The band gap of GaInO3 (I4/mcm) depends on the pressure. We seek the setting that gives 1.95 eV, within 0.01 eV, using calculations with HSE06@PBE in GPAW 26.7.0. It should be mentioned that the crystal structures had been relaxed with PBEsol before these values were calculated. The search is restricted to the settings at which runs can be performed, namely 0, 2.5, 5 and 7.5 GPa.

At 0 GPa, the initial run gives 1.81 eV. The first run was placed at one end of the range of settings, and its result came out too low. Only settings on one side are left to try, so the search moves to 2.5 GPa, which gives 1.86 eV. Drawing a straight line through the two most recent points, we expect the target at roughly 7.0 GPa. The closest setting we can use is 7.5 GPa. It gives 1.95 eV. This agrees with the target within the tolerance, and the search concludes.

For reference, the table below lists every run described above, in the order in which it was made.

| pressure (GPa) | band gap (eV) |
|---|---|
| 0 | 1.81 |
| 2.5 | 1.86 |
| 7.5 | 1.95 |